This brief records a search among 9 crystals of space group P-4m2 for a density of 2.960 g/cm³ (tolerance 0.100 g/cm³). Each candidate is calculated in turn with Quantum ESPRESSO at the PW91 level.

For all candidates, the mean atomic mass is available in advance, as follows.

| candidate | mean atomic mass (u) |
|---|---|
| Cd2TeSe | 108 |
| AlInP2 | 51 |
| Na2LiInP2 | 38 |
| AlInAs2 | 73 |
| LuNbO4 | 55 |
| Na2InCuP2 | 48 |
| Na2InAgP2 | 55 |
| Na2InAuP2 | 70 |
| In2AsN | 80 |

Previous calculations on crystals of space group P-4m2 show that a higher density is mostly found together with a higher mean atomic mass. The next candidate is chosen with this in mind.

LuNbO4 is calculated first. Its density is 8.203 g/cm³.

Being too high, the last result points to a lower mean atomic mass. Na2LiInP2, with 38 u, is calculated next and gives 3.022 g/cm³.

With this result inside the tolerance, the crystal is identified and the search stops.